Search among crystals of three elements for a target minimum direct gap

Which of 12 crystals of three elements has a minimum direct gap of 4.93 eV, within 0.20 eV? Candidates are calculated one by one, using PBE0@PBE in GPAW. All structures were first relaxed at the PBEsol level. The mean atomic mass of each candidate is already known and is listed below.

```
candidate  structure  mean atomic mass (u)
AlBiO3           R3c                  56.8
GeCS4            I-4                  35.5
YTaO4           P2/c                  55.6
LiInTe2        I-42d                  94.2
Cd2PI           P3m1                  95.7
Hf5SiN8          I-4                  73.8
Al4Sb3As       I-42m                  68.5
SnSiO4        C222_1                  35.1
ZrHfO4         P-4m2                  55.6
HfSi3O8         P2/m                  32.6
AlBN2           R-3m                  16.5
MgWO4           P2/c                  45.4
```

Among crystals of three elements, a higher mean atomic mass has generally gone with a smaller minimum direct gap in earlier results, and the search is steered accordingly.

First candidate: Hf5SiN8, giving a minimum direct gap of 3.41 eV. Next comes YTaO4, chosen for its lower mean atomic mass of 55.6 u because the last result was too low, and it yields 7.08 eV. The straight line through the two latest results meets the target at a mean atomic mass of about 66.3 u. Among the remaining crystals Al4Sb3As, with 68.5 u, is closest, and its result is 2.24 eV. From the last two results, a linear estimate puts the target at a mean atomic mass of roughly 61.3 u. Among those left, AlBiO3 is nearest with 56.8 u. It yielded 5.00 eV. This crystal meets the requirement, and no further candidates need checking.